**Finding the biaxial strain in the (001) plane at which In4SbPN2 (Cm) reaches a given volume per atom**

The task is to find the biaxial strain in the (001) plane at which In4SbPN2 (Cm) has a volume per atom of 23.19 Å³, within 0.03 Å³, using PET-OMat-S in UPET 0.3.1. Calculations are available only at the following settings: -1, 0, +1 and +2 %.

Starting at 0 %, the value comes out as 22.85 Å³. It is known that stretching a crystal usually gives it more volume. As the value is too low, the search moves to +1 % and obtains 23.03 Å³.

A straight line through the two latest runs gives about +1.9 %. Rounded to the nearest setting, +2 %, the run yields 23.21 Å³. The result meets the target of 23.19 Å³ within the tolerance, so no further run is needed. The search took three runs.